The Fermi velocity of TaB2 (P6/mmm) is to be brought to 8.603 ×10⁵ m/s, within 0.004 ×10⁵ m/s, by a suitable choice of shear strain between [11-20] and [1-100]. The calculations use PBEsol in Elk. All structures used here had first been relaxed with PBE. The choice is limited to 0, +1.12, +2.25 and +3.38 %, since these are the only settings at which runs can be made.

The search starts at +2.25 %, with a result of 8.556 ×10⁵ m/s. The value is too low, but one run alone does not show the direction. A run at +1.12 % follows and gives 8.595 ×10⁵ m/s. Moving on in the same direction, the next run at 0 % gives 8.613 ×10⁵ m/s. Neither of the adjacent settings 0 % and +1.12 % gives a result within the tolerance, although the target of 8.603 ×10⁵ m/s lies between them. The nearer one is +1.12 %, with 8.595 ×10⁵ m/s. If the result varied linearly between them, the target would be reached at about +0.6 %.